**Finding the share of Se replaced by Te that gives PtSeS (single layer) a target lattice parameter a**

Using PBE in Quantum ESPRESSO 7.5, I searched for the share of Se replaced by Te that gives PtSeS (single layer) a lattice parameter a of 3.654 Å, within 0.008 Å. I could only run the calculations at 0, 33.3, 66.7 and 100 %.

The run at 66.7 % comes first and gives 3.753 Å. As the value is too high and one run leaves the direction open, my second run is at 100 %, with 3.808 Å. Drawing a straight line through the last two results, I expect the target at about 7 %. At 0 %, the nearest setting, I get 3.657 Å. With this, the search is done. The result is within the tolerance, and it took three runs.